Tuning the volume per atom of MgCu2 (cubic Laves) by pressure

The aim was to find the pressure at which the volume per atom of MgCu2 (cubic Laves) came to 13.160 Å³, within 0.100 Å³. The runs used SevenNet-l3i5 in SevenNet. Only a fixed set of settings was available for the simulations: 0, 5, 10, 15 and 20 GPa.

Starting at 0 GPa, the calculation returned 14.454 Å³. The value so far was too high. Since pressure lowers the volume per atom, the next run used 10 GPa, which gave 13.184 Å³. With that, the target of 13.160 Å³ was met, and the search stopped.